Calculations with LDA (Elk) were used to establish which pressure brings the minimum direct gap of ZrO2 (fluorite) to 3.881 eV, with a tolerance of 0.010 eV. For every crystal, the structure entering these calculations had first been relaxed with PBEsol. Runs are restricted to 0, 4, 8, 12 and 16 GPa.

The first run, at 0 GPa, gives 3.733 eV. Here the opening run sat at a limit of the range and came out too low. The search therefore turns to the remaining side, where 4 GPa gives 3.786 eV. From a straight line through the two most recent results, the target should be met at roughly 11.2 GPa. At 12 GPa, the nearest available setting, the result is 3.884 eV. The result meets the target of 3.881 eV within the tolerance, which ends the search.